We sought to identify which of 10 crystals that contain silicon has a minimum direct gap of 3.88 eV, to within 0.10 eV, by calculating the minimum direct gap of one candidate at a time with MS2 in VASP 6.6.1. The crystal structures used in these calculations had previously been relaxed with PBEsol. The following table gives the known mean atomic mass of each candidate.

```
candidate,structure,mean atomic mass (u)
Si4GeSnO12,C2,27.5
Si2CO6,C222,18.2
TiSi3O8,C2,21.7
MgAg2SiTe4,I-4,97.3
HfSi5N8,I-4,30.8
Si4SnC5,I-4,29.1
TiSiO4,P2,23.3
Si4PbC5,I-4,38.0
Si3Ge2Sn,Imm2,58.0
Si4GeC5,I-4,24.5
```

Among crystals that contain silicon, earlier results show that a higher mean atomic mass generally goes with a smaller minimum direct gap. This trend guided the choice of candidates.

1. For the first candidate, MgAg2SiTe4, the calculation gave 1.25 eV.
2. To raise the value, a candidate with a lower mean atomic mass was selected. Si3Ge2Sn, with 58.0 u, gave 0.64 eV.
3. The calculation for Si3Ge2Sn moved the result in the wrong direction, showing that other factors besides the mean atomic mass play a part. The search went on. Since the value was too low, Si2CO6 was calculated next, its mean atomic mass of 18.2 u being lower. The result was 6.54 eV.
4. A linear estimate based on the two latest results puts the target near a mean atomic mass of 36.1 u. The nearest remaining candidate is Si4PbC5, with 38.0 u, which yielded 2.66 eV.
5. A straight line through the last two results places the target at a mean atomic mass of about 31.8 u. Of the remaining candidates, HfSi5N8 (30.8 u) comes closest, and it gave 3.82 eV.

This crystal thus satisfies the target of 3.88 eV and concludes the search.